Screening of crystals that contain lead for a set effective electron mass

The aim is to find, among 13 crystals that contain lead, one with an effective electron mass of 0.529 mₑ, within 0.040 mₑ. Candidates are calculated one at a time with mBJ in VASP. Structures used here come from an earlier relaxation with PBEsol. For the candidates, earlier calculations provide the minimum direct gap listed here.

| candidate | minimum direct gap (eV) |
|---|---|
| TiPbTeO2 (P4mm) | 0.9 |
| HfTiPb2O6 (Imm2) | 3.4 |
| Pb2OF5 (C2/m) | 2.2 |
| Zn2GePbO6 (R3) | 1.4 |
| Hg2Pb2Te2SeS (Pmm2) | 0.9 |
| PbSe2O5 (P2_1/c) | 3.9 |
| ZrSnPb2O6 (I4mm) | 3.7 |
| PbPS3 (P2_1/c) | 3.1 |
| HgPbSeS (P3m1) | 1.3 |
| HfSnPb2O6 (P4/mmm) | 3.7 |
| SrZr2PbO6 (I-42m) | 4.3 |
| Hf2SiPbO8 (I-4m2) | 3.5 |
| SrTi2PbO6 (Amm2) | 3.0 |

The choice is guided by earlier results for crystals that contain lead: those with a larger minimum direct gap mostly have a larger effective electron mass.

1. The first candidate is PbPS3, with an effective electron mass of 0.668 mₑ.
2. SrTi2PbO6 follows, as its minimum direct gap of 3.0 eV is smaller and the last result was too high. The result is 0.919 mₑ.
3. SrTi2PbO6 moved the result away from the target. Minimum direct gap is evidently not the only factor, and the search continues. Since the result is too high, Pb2OF5 is chosen for its smaller minimum direct gap (2.2 eV). It gives 0.521 mₑ.

Here the result falls within the tolerance, identifying this crystal as the one looked for.